Which pressure gives GaAlP2 (P3m1) the maximum zone-centre phonon frequency without LO shift I wanted

The question is at which pressure the maximum zone-centre phonon frequency without LO shift of GaAlP2 (P3m1) reaches 438.1 cm⁻¹, within 0.7 cm⁻¹. I answered it with PBE calculations in VASP 6.6.1. Runs are only possible at 0, 0.5, 1, 1.5 and 2 GPa, so I'll stick to those.

At 1 GPa the first calculation gives 431.7 cm⁻¹. That is too low, and one run doesn't tell me which way to go, so I made a second run at 0.5 GPa. It gives 428.5 cm⁻¹. A straight line through the last two runs reaches the target at about 2.00 GPa. The nearest setting I can use is 2 GPa, which gives 438.1 cm⁻¹. That is within the tolerance, so I stopped there.

To sum up, here is each run in the sequence I carried them out:

```
pressure (GPa)  max. phonon at Γ, no LO shift (cm⁻¹)
1                                              431.7
0.5                                            428.5
2                                              438.1
```